Worked exercise: searching crystals of space group P4/mmm for a given Young's modulus

There are 11 candidates, all of them crystals of space group P4/mmm. We want one with a Young's modulus of 336 GPa, accurate to 10 GPa. The calculations use PET-OMat-S+D3(BJ), run in UPET 0.3.1.

Before starting, we collect the mean nearest-neighbour distance of each candidate. These results come from earlier calculations and appear in the table below.

| candidate | mean nearest-neighbour distance (Å) |
|---|---|
| CsNaPb2Cl6 | 3.0768 |
| YAlN2 | 2.2740 |
| CsPbBrCl2 | 3.0934 |
| BaCaZr2O6 | 2.2365 |
| ScAl2InN4 | 2.1400 |
| CsRbSn2I6 | 3.3447 |
| YSc5N6 | 2.2192 |
| KAgBr2 | 3.0503 |
| K4SeS | 3.2163 |
| YScN2 | 2.3399 |
| LiMg6InO8 | 2.0732 |

Earlier results give us a guide for crystals of space group P4/mmm. In them, the mean nearest-neighbour distance and the Young's modulus mostly move in opposite directions. So a larger mean nearest-neighbour distance points to a lower Young's modulus.

1. The search begins with CsRbSn2I6, which gives 20 GPa.
2. Too low. Next comes YScN2, with a smaller mean nearest-neighbour distance of 2.3399 Å. It yields 328 GPa.

The tolerance is met. We have found the crystal after two runs.